I want to find which of 10 crystals of space group Pna2_1 has a minimum direct gap of 7.98 eV, within 0.20 eV. I calculate the minimum direct gap for one candidate at a time with PBE in GPAW.

From earlier calculations I already have the volume per atom of each candidate:

```
candidate  volume per atom (Å³)
SnO2                     21.591
ZnGeP2                   20.578
GeO2                     16.287
ZnSiN2                   10.595
LiP5                     19.458
CdSb2                    36.750
MgSiN2                   10.898
ScAlN2                   12.346
SiO2                     15.409
CO2                       7.795
```

Among crystals of space group Pna2_1, a larger volume per atom has mostly gone with a smaller minimum direct gap in earlier results, so I let that guide the choice. For ScAlN2, the first candidate, the result is 3.10 eV. That is too low, so next is a crystal with a smaller volume per atom: CO2, at 7.795 Å³. It gives 7.92 eV. That matches 7.98 eV within tolerance, so I have my crystal.